Finding the biaxial strain in the (001) plane that gives GeO2 (rutile) a chosen longitudinal speed of sound

We asked at which biaxial strain in the (001) plane the longitudinal speed of sound of GeO2 (rutile) reaches 7.8 km/s, to within 0.1 km/s, and answered this with PBEsol calculations in Quantum ESPRESSO. Runs could be performed only at -1.5, -0.75, 0, +0.75 and +1.5 %.

The first run, at 0 %, gives 8.1 km/s. This lies above the target. To learn in which direction the value changes, a second run was made at +0.75 %, giving 8.0 km/s. Fitting a straight line to the last two points gives an estimate of about +2.25 %. The next run is at the nearest available setting, +1.5 %, and gives 7.8 km/s. This is within the tolerance, so the search is complete.